Sought is the share of As replaced by P at which Al2SbAs (P-4m2) has a density of 3.63 g/cm³, within 0.03 g/cm³. Calculations with PBEsol in VASP are used. The settings available for runs are limited to 0, 25, 50, 75 and 100 %.

A first run is made at 50 %, giving 3.76 g/cm³. Too high. A second run at 0 % is needed to establish the direction and gives 4.00 g/cm³.

A straight line through the last two runs reaches the target at about 77 %. The nearest available setting is 75 %, which gives 3.63 g/cm³. This result lies within the tolerance of the target value, so no further runs were made.